**ScRu (CsCl type): search over pressure for a target lattice parameter a**

The question was at which pressure the lattice parameter a of ScRu (CsCl type) came to 3.1546 Å, within 0.0020 Å. This was answered by TPSS calculations in VASP 6.6.1. Settings available for the runs: 0, 2, 4, 6 and 8 GPa. Nothing in between could be run.

Started at 0 GPa. Result: 3.1919 Å. Result too high. Because pressure usually shortens the lattice parameters, the search moved to 2 GPa, which returned 3.1784 Å.

A straight line through the last two runs reached the target at about 5.5 GPa. The nearest available setting was 6 GPa, which gave 3.1535 Å. The result lay within the tolerance, so the search stopped there.